Here the biaxial strain in the (001) plane is varied until the band gap of WO3 (ReO3 type) lies within 0.009 eV of 0.459 eV. Every run uses PBEsol and the program Elk. It should be borne in mind that the atomic positions and cell shapes come from a prior relaxation with r2SCAN. We are restricted to the settings 0, +0.8, +1.6 and +2.4 %, since runs are possible at these and at no others.

The opening run is made at 0 %, and it returns 0.567 eV. The opening run, at an extreme setting, gave too high a value. That leaves settings on a single side. Next is +1.6 %, with a result of 0.480 eV.

The last step went the right way but not far enough, so we go further, to +2.4 %. This gives 0.437 eV. The target of 0.459 eV lies between the results for +1.6 % and +2.4 %, which are neighbouring settings, but neither result is within the tolerance. The closer of the two is +1.6 %, with 0.480 eV. A straight line between the two results reaches the target at about +1.99 %.